Among 14 crystals that contain aluminium, one with a Drude plasma energy of 4.528 eV is sought, within 0.100 eV. The candidates are calculated one by one with r2SCAN in the unnamed plane-wave code. The input structures had been relaxed with PBEsol.

Previously calculated values of the Fermi velocity are shown below. Each row is one candidate.

```
candidate,structure,mean Fermi velocity (×10⁵ m/s)
TiAlNiRh,P4mm,3.313
AlNiPt,I4mm,5.484
Al3Ag,P-6m2,10.631
Ti2AlPt,I4/mmm,3.594
NbAlPC,P3m1,5.537
TiAl,CsCl type,3.192
TiAlRhIr,P4mm,3.293
Al2CuAg,Pmm2,8.793
AlNiCu,I4mm,6.781
Al2CuPt,P4/mmm,10.713
TiAlAgRu,I-4m2,3.710
TiAlCoRh,P4mm,2.890
AlCuAg2,P3m1,9.066
ZrAlGa2,Heusler,4.980
```

The choice of candidate relies on earlier results for crystals that contain aluminium. In those results, the Drude plasma energy is mostly higher where the Fermi velocity is higher.

The search starts with Al3Ag. The result is 8.855 eV. The value is too high. The next crystal, TiAlCoRh, has a lower Fermi velocity of 2.890 ×10⁵ m/s. The result is 3.389 eV. A straight line through the last two results puts the target at a Fermi velocity of about 4.503 ×10⁵ m/s. Of the crystals left, ZrAlGa2 comes nearest, with 4.980 ×10⁵ m/s. It gives 6.308 eV. From a straight line through the last two results, the Fermi velocity should be about 3.706 ×10⁵ m/s. TiAlAgRu, with 3.710 ×10⁵ m/s, is the nearest one left. It gives 4.460 eV. This crystal is the one that was searched for.